At which strain along a shortest lattice vector under uniaxial stress does the minimum direct gap of GaTe (single layer) reach 1.882 eV, within 0.010 eV? Runs with PBE+D3 in GPAW 26.7.0 answer this. The calculations start from structures already relaxed with PBEsol. The available settings are -0.75, 0, +0.75 and +1.5 %. No other setting can be run.

A first run at 0 % yields 2.021 eV. That is too high, and one run does not show which way to go, so a second run follows at +0.75 %. It gives 1.950 eV. A linear estimate puts the target at roughly +1.47 %, so the next run is at +1.5 %, the closest setting. It gives 1.879 eV. That result is within the tolerance, and the search stops after three runs.